It is to be determined at which strain along [100] under uniaxial stress the band gap of Si3Ge2Sn (Imm2) is 0.177 eV, with a tolerance of 0.006 eV. LDA calculations in CP2K 2026.2 are used for this. For this question, results can be obtained at -2.4, -1.6, -0.8 and 0 % only.

A first run was made at 0 %, giving 0.294 eV.

The first run was made at an end of the available range, and the value obtained was too high. Only settings on one side therefore remain, and −1.6 % is used next. A value of 0.249 eV is obtained.

The next run was made further along, at −2.4 %, because the last step had not gone far enough. It gave 0.178 eV.

The result lies within the tolerance of the target, and no further runs are made. In total, three runs were required.